# Searching crystals of space group R3m for a wanted band gap

We looked for a crystal with a band gap of 2.524 eV, give or take 0.090 eV, among 9 crystals of space group R3m. Candidates were calculated one by one with LDA in GPAW. These calculations start from structures that were relaxed with r2SCAN beforehand.

For each candidate, the mean atomic mass is already available:

| candidate | mean atomic mass (u) |
|---|---|
| YVNi2Sn2 | 82 |
| Li3Ag3Sn2 | 73 |
| KAsCO | 36 |
| GaBP2 | 36 |
| RuBiO3 | 72 |
| NiCu2Ag3Sn2 | 93 |
| Mg3CdSeS3 | 45 |
| TiBiO3 | 61 |
| Zn2SeS | 60 |

Since earlier results for crystals of space group R3m show a higher mean atomic mass mostly going with a smaller band gap, the search follows that pattern when choosing candidates.

First up is Mg3CdSeS3. Its band gap comes out at 2.147 eV. Too low. We move to a lower mean atomic mass and try KAsCO (36 u), which gives 2.505 eV. So this is the crystal we were looking for.